This search aims to find which of 12 crystals of three elements reaches an effective electron mass of 0.63 mₑ, to within 0.03 mₑ. The calculations use PBEsol in SIESTA 5.4.2, one crystal after another. The table below gathers the band gap of each candidate, taken from earlier calculations.

```
candidate	structure	band gap (eV)
Ba2PBr	R-3m	1.381
LuAuO2	P6_3/mmc	2.198
Rb4IF3	Pm-3m	4.314
Li4ZnP2	R-3m	0.722
KLaS2	R-3m	2.438
ZnPb2O3	Immm	0.477
Zr3HfO8	R-3m	3.309
ZrGeO4	P2_1/c	2.277
TiSnO4	Pnc2	2.716
ScAl7N8	P3m1	2.927
GaInN2	R-3m	0.369
AlInF6	R-3	4.765
```

For crystals of three elements, previous calculations show that those with a larger band gap usually also have a larger effective electron mass, and the search makes use of this trend.

To start with, LuAuO2 is calculated and gives 0.55 mₑ.

The value lies below the target. A larger band gap is needed, and TiSnO4, with 2.716 eV, gives 1.00 mₑ.

A linear estimate places the target at a band gap of around 2.290 eV, so the next candidate is ZrGeO4, whose band gap is 2.277 eV. It gives 0.48 mₑ.

On a linear estimate from the last two results, the target lies at a band gap near 2.404 eV. KLaS2, with 2.438 eV, is the closest of the remaining crystals and gives 0.61 mₑ.

This result is close enough to the target of 0.63 mₑ, which makes this crystal the one sought.